## Step by step: matching a target mean nearest-neighbour distance among crystals of space group P2/m

The task is to pick, from 13 crystals of space group P2/m, a crystal whose mean nearest-neighbour distance is 2.1608 Å, give or take 0.0300 Å. Each candidate is calculated in turn with PBEsol, using VASP. For each candidate, the mean atomic mass is already available. The table below lists it.

```
candidate	mean atomic mass (u)
CoAg	83
TiNiTe4	103
HfTi2SiO8	36
Y3Sc2BN6	38
ZrTi7N8	34
ScAlN2	25
RbY2AgF8	44
SrHfCd4Sb4	120
NbMo3N4	55
HfSi2SnO8	40
YSc4BN6	30
Au3Pd2Si3Sb2	113
HfTiMo2	105
```

Earlier calculations on crystals of space group P2/m show a trend that guides our choice: crystals of this kind with a higher mean atomic mass mostly have a larger mean nearest-neighbour distance.

The first candidate is ScAlN2. Its mean nearest-neighbour distance comes out as 2.1027 Å. Too low, so next comes YSc4BN6 with a higher mean atomic mass of 30 u, giving 2.1025 Å. The result for YSc4BN6 moved away from the target, against the rule of thumb. So the mean atomic mass is not all that matters here. We continue the search. Since the value is too low, a crystal with a higher mean atomic mass is chosen next. This is HfTi2SiO8, with 36 u, and it gives 1.8933 Å. Against our expectation, HfTi2SiO8 lands further from the target. This reminds us that the mean atomic mass is not the whole story. We carry on with the search. Since the value is too low, a crystal with a higher mean atomic mass is chosen next. This is NbMo3N4, with 55 u, and it gives 2.1651 Å. This falls within the tolerance, so the search is complete after four runs, and this crystal is our answer.